The task for V2CuO6 (P-1) is to find the biaxial strain in the (010) plane that brings its volume per atom to 12.65 Å³, within 0.06 Å³, using PBEsol calculations in Quantum ESPRESSO 7.5. Runs can be done at -1.5, -0.75, 0, +0.75 and +1.5 % only.

Starting point +1.5 % yields 12.84 Å³. Because stretching a crystal usually gives it more volume, a value that is too high means stepping toward 0 %. Result: 12.47 Å³. From the last two runs, a linear estimate gives roughly +0.73 %. The closest setting that can be run is +0.75 %, and it yields 12.64 Å³. That is within tolerance, so the search stops here.